# A worked example: biaxial strain in the (111) plane and the density of CuI (zinc blende)

The task is to find the biaxial strain in the (111) plane at which CuI (zinc blende) has a density of 6.139 g/cm³. A result within 0.008 g/cm³ counts. We use PET-OMAD-S in UPET. The answer must come from the settings we can actually run. Those are -2.25, -1.5, -0.75 and 0 %, and only those.

Run one, at 0 %, gives 5.986 g/cm³.

So far the value is too low. Since stretching a crystal usually lowers its density, the search moves to -0.75 %. That run gives 6.037 g/cm³.

Draw a straight line through the last two runs. It reaches the target at about -2.25 %. The nearest available setting is -2.25 %. It gives 6.138 g/cm³.

That is within the tolerance, so the search ends.